**Volume per atom of TiSn2S6 (P-3m1) as a function of biaxial strain in the (0001) plane**

Calculations with CHGNet 0.3.0+D3(BJ) in the chgnet package are used to find the biaxial strain in the (0001) plane at which TiSn2S6 (P-3m1) attains a volume per atom of 20.820 Å³, to within 0.020 Å³. Calculations are available only at the settings -1.6, -0.8, 0, +0.8 and +1.6 %.

The search begins at +1.6 %, where the result is 21.187 Å³. It is known that stretching a crystal usually gives it more volume. As the result so far is too high, the search moves to 0 %, where the value is 20.986 Å³. By a linear estimate through the last two points, the target lies at about −1.32 %. The next run therefore uses −1.6 % and gives 20.694 Å³. Following a straight line through the two latest results leads to about −0.91 %. The nearest setting, −0.8 %, produces 20.827 Å³. This satisfies the tolerance, which concludes the search.

The runs described above are listed below in the order in which they were performed.

```
strain (%)  volume per atom (Å³)
1.6                       21.187
0                         20.986
−1.6                      20.694
−0.8                      20.827
```